The aim is to find, among 16 films with (100) faces that contain oxygen, one with a work function of 3.9 eV, within 0.1 eV. Candidates are calculated one by one with PBEsol in VASP.

Known values of the mean nearest-neighbour distance, from earlier calculations:

```
candidate         crystal structure                     film  mean nearest-neighbour distance (Å)
SrCuPbO3(100)                  Imm2                    5.3 Å                                2.071
IrRuO4(100)                 P-42_1m                    6.7 Å                                1.924
IrO2(100)                    rutile                    6.7 Å                                1.951
TiIrO4(100)                    Cmmm                    6.4 Å                                1.900
ZrSO(100)                         –    7 Å, S at the surface                                2.175
CeBiS2O(100)                 P4/nmm                    8.0 Å                                2.456
TiWO4(100)                    I-4m2                    7.8 Å                                1.890
Ca4SbPO(100)                   I4mm                    6.8 Å                                2.523
CrSnO4(100)                    Cmmm                   13.0 Å                                1.900
MoSiO4(100)                    Cmmm                   12.7 Å                                1.816
Ir5Se2O8(100)                     –  11 Å, Se at the surface                                2.010
Ru3W3Se2O10(100)                  –  10 Å, Se at the surface                                1.989
HfWO4(100)                     Cmmm                   10.1 Å                                1.961
NaNiO2(100)                    C2/m                   10.0 Å                                1.970
NbO2(100)                      C2/m                    6.1 Å                                1.907
OsO2(100)                    rutile                   11.2 Å                                1.943
```

Earlier results for films with (100) faces that contain oxygen show that those with a larger mean nearest-neighbour distance mostly have a smaller work function. This guides the choice of candidate.

The search starts with Ir5Se2O8(100), which gives 5.0 eV.

Since the value is too high, ZrSO(100) is tried next for its larger mean nearest-neighbour distance of 2.175 Å. It gives 4.4 eV.

The result exceeds the target, so a crystal with a larger mean nearest-neighbour distance follows. CeBiS2O(100), with 2.456 Å, gives 3.8 eV.

The result lies within the tolerance, so this is the crystal being sought.